## A crystal with the wanted electron affinity among films with (11-20) faces

This entry follows a search through 13 films with (11-20) faces for an electron affinity of 2.511 eV, within 0.100 eV. Each candidate is calculated in turn with PBE, using Quantum ESPRESSO.

Earlier calculations give the band gap of each candidate, listed below.

```
candidate          crystal structure             film  band gap (eV)
AlInSbAs(11-20)                  R3m            6.6 Å           0.38
Ge(11-20)                   P6_3/mmc  8.1 Å, H-capped           1.34
Hg5Te2Se2S(11-20)                R3m            6.8 Å           0.68
Y2SO2(11-20)                   P-3m1            5.7 Å           2.04
K5BrCl4(11-20)                  R-3m            9.1 Å           4.04
ZnHgBiBr(11-20)                 P3m1            4.7 Å           1.31
SnPbSeS(11-20)                   R3m            6.4 Å           0.47
Ca2NCl(11-20)                  P-3m1            3.6 Å           0.83
InSb(11-20)                 wurtzite            9.4 Å           0.93
BaMg2P2(11-20)                 P-3m1            8.8 Å           1.52
LiBC(11-20)                 P6_3/mmc            4.1 Å           0.26
Si3C(11-20)                     P3m1            3.4 Å           0.17
AlGa2InAs4(11-20)                R3m           10.3 Å           0.86
```

Since earlier results for films with (11-20) faces show a larger band gap mostly going with a smaller electron affinity, the search follows that pattern when choosing candidates. First up is Hg5Te2Se2S(11-20). Its electron affinity comes out at 4.566 eV. That is too high, so next comes a crystal with a larger band gap: Y2SO2(11-20), at 2.04 eV. It gives 2.154 eV. From the last two results, a straight line suggests a band gap of roughly 1.84 eV. We try BaMg2P2(11-20) (1.52 eV), the nearest remaining, and get 2.542 eV. This crystal is the one we were after, and the search ends.